### A target band gap among crystals of space group C2

Which of 11 crystals of space group C2 has a band gap of 1.73 eV, within 0.10 eV? We calculate the band gap for one candidate at a time, with PBE in GPAW.

Earlier calculations give the mean nearest-neighbour distance of each candidate. The table lists them.

```json
[
  {"candidate": "Zr3Si2GeN8", "mean nearest-neighbour distance (Å)": 1.823},
  {"candidate": "Al3InB2As4P2", "mean nearest-neighbour distance (Å)": 2.293},
  {"candidate": "Ta3NbP4", "mean nearest-neighbour distance (Å)": 2.535},
  {"candidate": "TiSi2O6", "mean nearest-neighbour distance (Å)": 1.661},
  {"candidate": "Cu3Pt7", "mean nearest-neighbour distance (Å)": 2.703},
  {"candidate": "ScTaAl2Si2", "mean nearest-neighbour distance (Å)": 2.696},
  {"candidate": "Ga5Sb2As3", "mean nearest-neighbour distance (Å)": 2.540},
  {"candidate": "Si2SnS6", "mean nearest-neighbour distance (Å)": 2.184},
  {"candidate": "Ge4Se5S3", "mean nearest-neighbour distance (Å)": 2.320},
  {"candidate": "Mg10AlBi", "mean nearest-neighbour distance (Å)": 3.109},
  {"candidate": "Si2SnO6", "mean nearest-neighbour distance (Å)": 1.676}
]
```

For crystals of space group C2, earlier results link the two properties: when the mean nearest-neighbour distance is larger, the band gap is mostly smaller. We choose candidates with this in mind.

The search begins with Al3InB2As4P2, at a band gap of 0.75 eV.

The value falls short. We choose Zr3Si2GeN8, whose mean nearest-neighbour distance of 1.823 Å is smaller. The calculation yields 1.67 eV.

This is the crystal we are looking for, so the search ends.